**A search of crystals of space group P-6m2 that contain sulfur for a chosen volume per atom**

Calculations with PBE in the unnamed code are used, one candidate at a time, to find which of 10 crystals of space group P-6m2 that contain sulfur reaches a volume per atom of 26.387 Å³, allowing 0.500 Å³.

For each candidate, the table gives the mean atomic mass, which is known in advance.

| candidate | mean atomic mass (u) |
|---|---|
| Ti2GaS3 | 43.6 |
| NbMo2S6 | 53.0 |
| Sc5S | 42.8 |
| ZnCd2SeS2 | 72.2 |
| TiNiS2 | 42.7 |
| Ge4S | 64.5 |
| Be2S | 16.7 |
| GaSi2S2 | 38.0 |
| Au2TeS3 | 103.0 |
| ScSbS3 | 52.6 |

Among crystals of space group P-6m2 that contain sulfur, a higher mean atomic mass has generally gone together with a larger volume per atom in earlier results, which helps to decide which candidate to try. The calculation for Ti2GaS3, the first candidate, yields a volume per atom of 17.272 Å³. To bring the result up, a crystal with a higher mean atomic mass is needed, and ZnCd2SeS2, with a mean atomic mass of 72.2 u, gives 25.125 Å³. As the result is too low, the search moves to a higher mean atomic mass and takes Au2TeS3 (103.0 u), which comes out at 26.455 Å³. This result lies within the tolerance, and the crystal is the one sought.